Search among films that contain iridium for a given maximum atomic spin moment

Among 9 films that contain iridium, one with a maximum atomic spin moment of 1.89 μB, within 0.06 μB, is sought. The maximum atomic spin moment is obtained with PBE in GPAW 26.7.0, one candidate per run. Before the present calculations, each structure was relaxed with PBEsol. For each candidate, the density of states near the Fermi level from earlier calculations is given below.

| candidate | crystal structure | film | DOS within 0.2 eV of the Fermi level (states/eV per atom) |
|---|---|---|---|
| Co2PtIr(001) | – | 9 Å, Pt at the surface | 1.5 |
| TiAlCuIr(110) | – | 8 Å, Ti at the surface | 0.6 |
| CoIr(0001) | – | 8 Å, Ir at the surface | 1.1 |
| Co2AgIr(110) | Pmmm | 8.5 Å | 1.3 |
| NiPt2Ir(010) | – | 8 Å, Ni at the surface | 1.4 |
| Co5Ir2(110) | – | 9 Å, Ir at the surface | 1.3 |
| CoPt2Ir(010) | – | 8 Å, Co at the surface | 1.5 |
| V2PtIr(110) | – | 8 Å, Pt at the surface | 1.3 |
| CoIr2(100) | Immm | 6.7 Å | 1.3 |

To steer the search, the trend from earlier results for films that contain iridium is used. Where the density of states near the Fermi level is higher, the maximum atomic spin moment is mostly larger as well.

1. The search starts with Co2AgIr(110), which gives 1.74 μB.
2. The value falls short of the target, so the search moves to a higher density of states near the Fermi level. Co2PtIr(001), at 1.5 states/eV per atom, gives 1.85 μB.

This is within the tolerance. The search ends after two runs with this crystal.